Let's find the biaxial strain in the (001) plane at which the mean nearest-neighbour distance of NbAs (I4_1md) hits 2.5951 Å, within 0.0020 Å. We use VASP with PBEsol for each run. Keep in mind that runs are possible only at -2, -1, 0, +1 and +2 %, and at no other setting.

We begin at −2 %, which gives 2.5828 Å. Here the physics tells us where to go: stretching a crystal usually moves its atoms apart. Our value is too low, so we step to −1 % and get 2.5955 Å.

This result is close enough to the target of 2.5951 Å, which ends the search. For the record, an interpolation between runs puts exactly 2.5951 Å at roughly −1.03 %.